The pressure at which CaHfAl2O6 (Imm2) reaches a chosen mean nearest-neighbour distance

For CaHfAl2O6 (Imm2), the mean nearest-neighbour distance is to be brought to 1.9058 Å, within 0.0020 Å, by choosing the pressure. Calculations with PBEsol in VASP 6.6.1 at different settings settle the question. Here the available settings are 0, 3, 6, 9 and 12 GPa, and results exist for no others.

The first run, at 0 GPa, gives 1.9334 Å. As the value we have is too high, we use the fact that pressure usually brings the atoms closer together to decide where to go next. This points to 6 GPa, for which the calculation gives 1.9152 Å. A linear estimate based on the last two runs gives about 9.1 GPa. The nearest possible setting, 9 GPa, yields 1.9070 Å. That is close enough to the target, and the search is complete after three runs.